Calculations with PBE in the unnamed plane-wave code are used to identify which of 10 crystals that contain gallium reaches a band gap of 0.873 eV, within 0.200 eV, by taking the candidates one at a time.

The volume per atom of every candidate is already known from earlier calculations, as the following table shows.

| candidate | structure | volume per atom (Å³) |
|---|---|---|
| Ga4PN3 | P-43m | 13.819 |
| GaIn4As5 | Imm2 | 28.353 |
| GaB5P6 | P31m | 13.023 |
| Sc4AlGaN6 | C2/m | 10.687 |
| AlGa2As3 | Imm2 | 23.639 |
| Y3GaO6 | R3 | 13.420 |
| ScAl2GaB2N6 | Cm | 9.716 |
| Ga3InAs4 | R3m | 25.180 |
| AlGaO3 | R-3 | 9.398 |
| Ga2Si3Ge | F222 | 17.285 |

In earlier results for crystals that contain gallium, a larger volume per atom has mostly been accompanied by a smaller band gap. We use this trend to decide which of the candidates to examine.

Our first calculation is for Ga4PN3, and it returns a band gap of 0.000 eV. Because the last value is too low, the next candidate should have a smaller volume per atom. ScAl2GaB2N6, at 9.716 Å³, is chosen and yields 2.746 eV. A linear estimate from the last two results places the target at a volume per atom of roughly 12.515 Å³. Among those left, GaB5P6, with 13.023 Å³, is nearest, and its result is 0.985 eV. The calculation for GaB5P6 gives 0.985 eV, which meets the target of 0.873 eV. In total, three runs were needed.